Which of 14 crystals of two elements has a minimum direct gap of 3.7 eV, within 0.2 eV? To find out, the minimum direct gap is calculated with DD-RSH-CAM in VASP for one candidate at a time. The atomic positions and cell shapes had already been relaxed with r2SCAN before the present calculations. Before the search begins, the mean atomic mass is known for all candidates. The values are listed below.

```json
[
  {"candidate": "MgTe (wurtzite)", "mean atomic mass (u)": 75.95},
  {"candidate": "AlSb (wurtzite)", "mean atomic mass (u)": 74.37},
  {"candidate": "Sc2O3 (C2/m)", "mean atomic mass (u)": 27.58},
  {"candidate": "La2O3 (P-3m1)", "mean atomic mass (u)": 65.16},
  {"candidate": "In2O3 (R3m)", "mean atomic mass (u)": 55.53},
  {"candidate": "AlSb (zinc blende)", "mean atomic mass (u)": 74.37},
  {"candidate": "PbTe (rock salt)", "mean atomic mass (u)": 167.40},
  {"candidate": "AsO2 (C2/c)", "mean atomic mass (u)": 35.64},
  {"candidate": "CdTe (zinc blende)", "mean atomic mass (u)": 120.00},
  {"candidate": "Ga2S3 (Cc)", "mean atomic mass (u)": 47.13},
  {"candidate": "CdSe (wurtzite)", "mean atomic mass (u)": 95.69},
  {"candidate": "BiO2 (C2/c)", "mean atomic mass (u)": 80.33},
  {"candidate": "SiC (zinc blende)", "mean atomic mass (u)": 20.05},
  {"candidate": "TiO2 (Pnma)", "mean atomic mass (u)": 26.62}
]
```

The search is guided by a trend seen in earlier results for crystals of two elements, namely that those with a higher mean atomic mass mostly have a smaller minimum direct gap. For PbTe, the first candidate, the calculation yields 1.0 eV. Too low. Following the rule of thumb, we move to a lower mean atomic mass and calculate CdTe (120.00 u), which gives 1.6 eV. The result lies below the target, and we therefore turn to a crystal with a lower mean atomic mass: BiO2, whose mean atomic mass is 80.33 u. It gives 3.0 eV. A straight line through the last two results puts the target at a mean atomic mass of about 60.49 u. Of the candidates left, La2O3 comes nearest, at 65.16 u, and it gives 6.6 eV. A linear estimate based on the last two points places the target at a mean atomic mass of roughly 77.38 u. We therefore calculate MgTe, whose mean atomic mass of 75.95 u is closest, and obtain 3.6 eV. This crystal therefore meets the target of 3.7 eV within the tolerance, and the search ends after five runs.